This search aimed to find the biaxial strain in the (0001) plane that brings the density of YAl2GaO6 (R32) to 4.760 g/cm³, within 0.009 g/cm³. All runs used PBE in VASP. Only the settings 0, +1, +2 and +3 % were available for the runs.

The first run, at 0 %, gave 4.825 g/cm³.

Because stretching a crystal usually lowers its density and the last result was too high, the next setting followed directly: +2 %. Its run gave 4.703 g/cm³.

Following a straight line through the last two points, the target should be reached near +1.1 %. We used +1 %, the nearest available setting, and obtained 4.764 g/cm³.

That result met the target of 4.760 g/cm³, and no further runs were made.